**Finding the share of Br replaced by Cl that gives CsSnBr3 (Pnma) the formation energy we want**

Suppose we want the formation energy of CsSnBr3 (Pnma) to be −1.4334 eV/atom, give or take 0.0070 eV/atom. What share of Br replaced by Cl is needed? Calculations with PBEsol, using the unnamed code, will tell us. We are limited to a fixed set of settings here, namely 0, 16.7, 58.3, 91.7 and 100 %, so no other values can be chosen.

We begin at 0 %, which gives −1.3540 eV/atom. Our first run sat at one end of the range of settings, and the value it gave was too high. The only way forward is towards the other end, so we try 58.3 % next and obtain −1.4330 eV/atom. That falls within the tolerance, and the search is complete.